# Control of the band gap of Al5BPN5 (P3m1) by the strain along [0001] under uniaxial stress

To find where the band gap of Al5BPN5 (P3m1) equals 1.457 eV within 0.020 eV, we vary the strain along [0001] under uniaxial stress and calculate each setting with rVV10 in Quantum ESPRESSO. A relaxation with LDA provides the crystal structures used here. We compute this quantity only at 0, +0.8, +1.6 and +2.4 %.

At 0 %, the calculation yields 1.691 eV. The search starts at one end of the range, where the value turns out too high. The remaining settings all lie on one side, and the run with +0.8 % returns 1.593 eV.

The straight line through the two most recent points crosses the target at roughly +1.91 %. Running at +1.6 %, as close as the settings allow, gives 1.498 eV. The last step goes the right way but not far enough, so we continue to +2.4 %, which gives 1.404 eV. No setting meets the tolerance. The target of 1.457 eV lies between the results for the neighbouring settings +1.6 % and +2.4 %, but neither falls close enough. The closest is +1.6 %, with 1.498 eV, and a straight line between the two results reaches the target at about +1.95 %.